Target for this search: a band gap of 0.610 eV for Ca4Bi2O (I4/mmm), within 0.009 eV, set by choosing the shear strain between [001] and [110]. The runs are done with PBEsol in FLEUR. Relaxation of the structures had been done with HSE06 before this step. The available settings are 0, +2.25, +4.5 and +6.75 %, and runs at settings in between are not possible.

At +2.25 %, the first result is 0.747 eV. The result lies above the target. To find out which way to move, a second run is made at +4.5 %, giving 0.685 eV.

Next, +6.75 % is chosen as the setting nearest to +7.2 %, where a straight line through the last two runs meets the target. It gives 0.613 eV. This lies within the tolerance, so the search ends here.